The pressure at which YAlO3 (R32) reaches a set mean nearest-neighbour distance

At which pressure does the mean nearest-neighbour distance of YAlO3 (R32) come to 2.000 Å, within 0.002 Å? The search answers this with PBE calculations in SIESTA. Calculations are available only at 0, 2, 4, 6 and 8 GPa.

Run 1 is at 0 GPa and gives 2.031 Å. A result that is too high calls for a change of setting. The change is chosen because pressure usually brings the atoms closer together. 2 GPa is taken next. It yields 2.022 Å. By a straight line through the last two results, the target lies at about 6.9 GPa. Of the available settings, 6 GPa is nearest. It yields 2.006 Å. A straight line through the last two runs reaches the target at about 7.5 GPa. The nearest available setting is 8 GPa. It gives 1.999 Å. This value is close enough to the target. The search is complete.